A work function of 4.52 eV, within 0.03 eV, is the target for a search among 9 films that contain germanium. The calculations use r2SCAN in the unnamed plane-wave code, one candidate after another.

The following table lists the mean nearest-neighbour distance for every candidate, taken from earlier calculations.

```
candidate           crystal structure                     film  mean nearest-neighbour distance (Å)
CoNi2RuSi2Ge2(001)                  –   9 Å, Ru at the surface                                 2.35
MoGeO2(11-20)                    R-3m                    4.2 Å                                 2.05
Hf3CoPd2Ge3(010)                 Amm2                    5.9 Å                                 2.59
V2Ru3Ge2(11-20)                   R3m                    8.3 Å                                 2.44
Si3GeSnC3(11-20)                 P3m1                    5.0 Å                                 1.93
Ni2PtRuSi2Ge2(010)                  –  12 Å, Ru at the surface                                 2.33
CoIrSiGe(100)                    P2_1                   13.8 Å                                 2.31
Ni2SiGe(100)                     P2_1                   13.6 Å                                 2.33
TiNbSiGe(010)                      Cm                    5.4 Å                                 2.48
```

Among films that contain germanium, a larger mean nearest-neighbour distance has mostly gone with a smaller work function in earlier results, and the search uses this as a guide. For the first candidate, TiNbSiGe(010), the work function comes out as 4.18 eV. To raise the result, a crystal with a smaller mean nearest-neighbour distance is taken: CoIrSiGe(100) (2.31 Å). Its result is 4.60 eV. To lower the result, a crystal with a larger mean nearest-neighbour distance is taken: CoNi2RuSi2Ge2(001) (2.35 Å). Its result is 4.52 eV. The result lies within the tolerance, so this crystal is the one sought. The search took three runs.